## Finding the biaxial strain in the (001) plane at which Mg4ZnO5 (I4/mmm) reaches a target lattice thermal conductivity at 300 K

Here the biaxial strain in the (001) plane is varied until the lattice thermal conductivity at 300 K of Mg4ZnO5 (I4/mmm) comes to 21.03 W/(m K), allowing 0.60 W/(m K) either way. Each run is a PET-OMat-S+D3(BJ) calculation in UPET. Only the following settings can be run: -1.2, 0, +1.2 and +2.4 %.

The first run, at 0 %, gives 19.50 W/(m K). This is too low. One run does not show which direction to move in, so the second run is at -1.2 %, giving 22.32 W/(m K). The neighbouring settings -1.2 % and 0 % give results on either side of 21.03 W/(m K), but both miss the tolerance, and there is nothing in between to try. The better of the two is -1.2 %, with 22.32 W/(m K). Linear interpolation between them suggests the target would be reached at about -0.7 %.